We want to find the shear strain between [0001] and [1-100] at which Si6SnC7 (R3m) has a band gap of 1.653 eV, to within 0.010 eV, using GFN1-xTB in tblite 0.8.0. The settings open to us are 0, +2.25, +4.5 and +6.75 %, and no runs are possible in between.

At 0 %, the first calculation yields 1.771 eV. Since the extreme setting we began with gave a value that was too high, the search could only proceed in one direction. Running +4.5 % next gave 1.652 eV.

With that, the result sits within the tolerance of the target, and the search closes after two runs. An interpolation between the runs places the exact value of 1.653 eV at about +4.46 %.